The question is which strain along [010] under uniaxial stress brings the transverse strain of AlGa3O6 (Cm) to −0.44 %, within 0.04 %. Calculations with GFN1-xTB in tblite answer it. Runs are possible only at -1.6, -0.8, +0.8 and +1.6 %.

At +0.8 %, the first result is −0.21 %. The value so far is too high. It is known that a crystal that is stretched in one direction usually shrinks across it. This points to +1.6 %. The run there gave −0.43 %. The result lies within the tolerance. No further runs are needed.